Among 12 films with (11-20) faces, we look for one with a surface energy of 0.84 J/m² within 0.03 J/m², calculating the surface energy with PBE in Quantum ESPRESSO for one candidate at a time.

Earlier calculations give the mean nearest-neighbour distance of each candidate, as the following table lists.

```json
[
  {"candidate": "AlInBi2(11-20)", "crystal structure": "R-3m", "film": "8.5 Å", "mean nearest-neighbour distance (Å)": 2.961},
  {"candidate": "Na2TaNbO6(11-20)", "crystal structure": "R-3", "film": "11.1 Å", "mean nearest-neighbour distance (Å)": 1.978},
  {"candidate": "CuAuI2(11-20)", "crystal structure": "P3m1", "film": "8.9 Å", "mean nearest-neighbour distance (Å)": 2.551},
  {"candidate": "CrAgS2(11-20)", "crystal structure": "R3m", "film": "5.3 Å", "mean nearest-neighbour distance (Å)": 2.344},
  {"candidate": "AuPdSn2(11-20)", "crystal structure": "P-3m1", "film": "8.4 Å", "mean nearest-neighbour distance (Å)": 2.746},
  {"candidate": "CdHgSeS(11-20)", "crystal structure": "R3m", "film": "6.5 Å", "mean nearest-neighbour distance (Å)": 2.557},
  {"candidate": "ScAlO3(11-20)", "crystal structure": "R3c", "film": "7.6 Å", "mean nearest-neighbour distance (Å)": 1.886},
  {"candidate": "Zn2CdHgS4(11-20)", "crystal structure": "P3m1", "film": "10.0 Å", "mean nearest-neighbour distance (Å)": 2.390},
  {"candidate": "ZnSiN2(11-20)", "crystal structure": "R3m", "film": "9.3 Å", "mean nearest-neighbour distance (Å)": 1.770},
  {"candidate": "Zn4TeSe2S(11-20)", "crystal structure": "P3m1", "film": "6.1 Å", "mean nearest-neighbour distance (Å)": 2.407},
  {"candidate": "K2NaCl3(11-20)", "crystal structure": "P-3m1", "film": "8.6 Å", "mean nearest-neighbour distance (Å)": 2.914},
  {"candidate": "SnPb4Te4Se(11-20)", "crystal structure": "R3m", "film": "9.1 Å", "mean nearest-neighbour distance (Å)": 2.998}
]
```

Earlier results establish a rule that holds for films with (11-20) faces: as the mean nearest-neighbour distance rises, the surface energy mostly falls. This rule steers the search.

For the first candidate, AlInBi2(11-20), the calculation yields 0.34 J/m².

The value falls short of the target, so we move to CuAuI2(11-20), whose mean nearest-neighbour distance of 2.551 Å is smaller. It gives -0.10 J/m².

Contrary to the rule of thumb, CuAuI2(11-20) takes the result further from the target, which shows that the mean nearest-neighbour distance is not all that counts. Since the result is too low, the next candidate has a smaller mean nearest-neighbour distance. We choose ZnSiN2(11-20) (1.770 Å) and obtain 0.93 J/m².

The last two results, joined by a straight line, point to a mean nearest-neighbour distance of about 1.838 Å. Among the candidates left, ScAlO3(11-20) with 1.886 Å is nearest, and its result is 1.42 J/m².

The result for ScAlO3(11-20) goes against the rule of thumb and away from the target, showing that the mean nearest-neighbour distance does not settle the question alone. To bring the result down, we take a crystal with a larger mean nearest-neighbour distance, namely Zn4TeSe2S(11-20) at 2.407 Å. Its result is 0.23 J/m².

This is too low, so we turn to a crystal with a smaller mean nearest-neighbour distance: Na2TaNbO6(11-20), with 1.978 Å, which gives 0.84 J/m².

This crystal is the one the search looks for, so it ends here.